Finding the strain along [100] under uniaxial stress that gives Ta3Nb3Sn2 (Pmm2) a chosen volume per atom

The question here is at which strain along [100] under uniaxial stress the volume per atom of Ta3Nb3Sn2 (Pmm2) reaches 18.94 Å³, within 0.01 Å³. We answer it with PET-OMat-S calculations in UPET. Keep in mind that runs are possible only at -2, -1, 0, +1 and +2 %, and at no other setting.

A first run at 0 % gives 18.90 Å³.

The value so far is too low. We know that stretching a crystal usually gives it more volume, so the next setting should be on the side this points to. That is +1 %, and it gives 18.96 Å³.

We end up with 0 % and +1 %, two neighbouring settings whose results bracket 18.94 Å³ without either falling within the tolerance. The closer one is +1 %, at 18.96 Å³. A straight line between them crosses the target at about +0.7 %.